Among 11 crystals that contain magnesium, one with a minimum direct gap of 4.5 eV, within 0.2 eV, is wanted. The calculations are done with GLLB-SC in GPAW, candidate by candidate. The structures used here come from an earlier relaxation with PBEsol, not with the method of the present calculations.

We already have the mean atomic mass for all candidates, as listed below.

```
candidate,structure,mean atomic mass (u)
MgO,Pm-3n,20.15
MgBeHg2S4,P3m1,70.34
MgGeN2,I-42d,31.24
MgF2,fluorite,20.77
MgAlGaO4,Imma,26.43
MgZn2CdSe4,Cm,72.92
Mg2Sn2SeS3,Cm,57.65
MgZnSe2,P3m1,61.91
Mg2Zn2Te3Se,Pm,80.14
Mg3Br4F2,I4/mmm,47.84
Mg3Al2N4,C2/c,20.32
```

Among crystals that contain magnesium, earlier results suggest that the minimum direct gap is mostly smaller when the mean atomic mass is higher. The search makes use of this trend. For MgBeHg2S4, the first candidate, the calculated minimum direct gap is 1.1 eV. That is too low. Moving to a lower mean atomic mass, we take Mg2Sn2SeS3, whose mean atomic mass is 57.65 u. Its result is 1.7 eV. The value falls short of the target, so we go to a lower mean atomic mass. For MgGeN2 (mean atomic mass 31.24 u), the result is 4.5 eV. The search ends here, as this crystal matches what we were looking for.